**Matching a set value of volume per atom in a screen of crystals that contain carbon**

The search concerned 8 crystals that contain carbon. A volume per atom of 10.5 Å³, with a tolerance of 0.2 Å³, was to be found, and the candidates were calculated one at a time at the PBE level with VASP 6.6.1. The mean atomic mass, already known for each candidate, is listed in the following table.

| candidate | structure | mean atomic mass (u) |
|---|---|---|
| Al3C | P6/mmm | 23.24 |
| Ti5C | P6mm | 41.89 |
| Al5C3 | Im-3m | 21.37 |
| MgAlC2N2 | C2/m | 17.22 |
| Si4C | I4_1/a | 24.87 |
| ZrC | wurtzite | 51.62 |
| MgSc2C2 | P-3m1 | 27.65 |
| C3N2 | P-6m2 | 12.81 |

In earlier results for crystals that contain carbon, candidates with a higher mean atomic mass mostly showed a larger volume per atom as well. The search is directed accordingly.

The first candidate was Al3C, for which a volume per atom of 16.1 Å³ was obtained. A result above the target was obtained, so C3N2 was selected, having a lower mean atomic mass of 12.81 u. The calculation gave 6.9 Å³. A linear estimate from the last two results indicated a mean atomic mass of about 16.89 u. The nearest remaining candidate, MgAlC2N2 (17.22 u), yielded 10.4 Å³. This crystal is therefore the one that was sought, and the search is ended.